Finding the biaxial strain in the (001) plane that gives MgZnO2 (Cm) a chosen band gap

Aim: find the biaxial strain in the (001) plane at which MgZnO2 (Cm) has a band gap of 2.080 eV, within 0.005 eV. Method: LDA, run in SIESTA. The available settings are -1.5, -0.75, 0, +0.75 and +1.5 %, and no others.

Starting at 0 %, the value comes out at 2.062 eV. This falls short, but a single run gives no direction. A second run, at +1.5 %, gives 2.000 eV.

On a linear estimate the target lies at about -0.44 %. The nearest setting that can be used is -0.75 %. It gives 2.081 eV. This is close enough, and the search ends.

Table of runs, in order of calculation.

| strain (%) | band gap (eV) |
|---|---|
| 0 | 2.062 |
| 1.5 | 2.000 |
| -0.75 | 2.081 |